Strain along [100] under uniaxial stress as a control on the mean nearest-neighbour distance of Cs2Sn2Br3Cl3 (P-4m2)

We sought the strain along [100] under uniaxial stress at which the mean nearest-neighbour distance of Cs2Sn2Br3Cl3 (P-4m2) reached 3.1121 Å to within 0.0007 Å, using PBE calculations in VASP 6.6.1. The available runs covered 0, +1.2, +2.4 and +3.6 % and no other settings.

The first run, at 0 %, gave 3.1022 Å. So far the value had been too low. As stretching a crystal usually moves its atoms apart, the search continued at +2.4 %, where the result was 3.1125 Å.

This was within the tolerance, and the search ended after two runs. Between the runs, interpolation gave about +2.31 % for exactly 3.1121 Å.